The task is to find, among 12 crystals that contain oxygen, a crystal whose maximum zone-centre phonon frequency without LO shift is 635.4 cm⁻¹ within 10.0 cm⁻¹. We use PBEsol in the unnamed code and calculate one candidate after the other.

Earlier calculations give the mean nearest-neighbour distance of each candidate, listed in the table below.

```
candidate,structure,mean nearest-neighbour distance (Å)
ScTaPb2O6,P2_1/c,2.116
PbO2,Pnnm,2.175
La2Si2O7,P2_1/m,1.761
K2NbRuO6,Fm-3m,2.105
SnO2,Pbca,2.053
LaScTa2O8,Cm,1.976
SrBiAsO6,P312,1.963
Ba2SiO4,I4/mmm,2.065
NaAuRe2O8,I-4,1.860
Ba2CuO2F,R-3m,2.220
SrHfO3,R-3,2.125
InSb2BrO4,P4/mmm,2.319
```

To choose the next candidate, we use a trend seen in earlier results for crystals that contain oxygen: those with a larger mean nearest-neighbour distance mostly have a lower maximum zone-centre phonon frequency without LO shift.

Starting with ScTaPb2O6, we get a maximum zone-centre phonon frequency without LO shift of 798.4 cm⁻¹. Too high. Next is Ba2CuO2F, whose mean nearest-neighbour distance is larger, at 2.220 Å. Its result is 643.4 cm⁻¹. This lies within the tolerance of the target, so we have found our crystal.